The target is a substitution energy of 2.0 eV, within 0.2 eV, among 10 hafnium-doped crystals. Each candidate's substitution energy is calculated in turn with r2SCAN+D3(BJ) in the unnamed code. Earlier calculations already give the distance to the site's neighbours of every candidate. They are listed below.

| candidate | crystal structure | defect | mean distance to neighbours (Å) |
|---|---|---|---|
| SnS2 | R-3m | Hf-doped, cell of 36 atoms | 2.56 |
| YCuO2 | R-3m | Hf-doped, cell of 28 atoms | 2.11 |
| TiS2 | CdI2 type | Hf-doped, cell of 27 atoms | 2.50 |
| Cu2ZnSnSe4 | I-42m | Hf-doped, cell of 40 atoms | 2.53 |
| CaTa4O11 | P6_322 | Hf-doped, cell of 32 atoms | 2.07 |
| Ba3Nb2O8 | R-3m | Hf-doped, cell of 26 atoms | 1.93 |
| ZnS | wurtzite | Hf-doped, cell of 36 atoms | 2.47 |
| Ta2Si | I4/mcm | Hf-doped, cell of 24 atoms | 3.02 |
| TiNb2PtS8 | P3m1 | Hf-doped, cell of 48 atoms | 2.52 |
| MoSe2 | P6_3/mmc | Hf-doped, cell of 24 atoms | 2.60 |

For hafnium-doped crystals, earlier results show a lower substitution energy mostly in those with a larger distance to the site's neighbours. The search follows this.

First candidate: Hf-doped TiS2, giving -0.7 eV. Too low. I moved to a smaller distance to the site's neighbours with Hf-doped CaTa4O11 (2.07 Å), which gives 1.1 eV. Below the target. Hf-doped Ba3Nb2O8 has a smaller distance to the site's neighbours, 1.93 Å, and gives 2.1 eV. So this crystal is the one that was wanted, and no further candidates need to be checked.